Goal: find the pressure at which the lattice parameter c of BaPd2P2 (P4/mmm) reaches 5.51 Å, within 0.01 Å. Calculated with PBEsol in GPAW 26.7.0. Settings are limited to 0, 0.5, 1 and 2 GPa. Other values cannot be run.

First run at 0 GPa: 5.60 Å. So far the value is too high. We know that pressure usually shortens the lattice parameters. That points to 0.5 GPa, which gives 5.58 Å.

A line through the last two points hits the target near 2.25 GPa. Closest option is 2 GPa. Got 5.51 Å. That is within the tolerance. We stop here.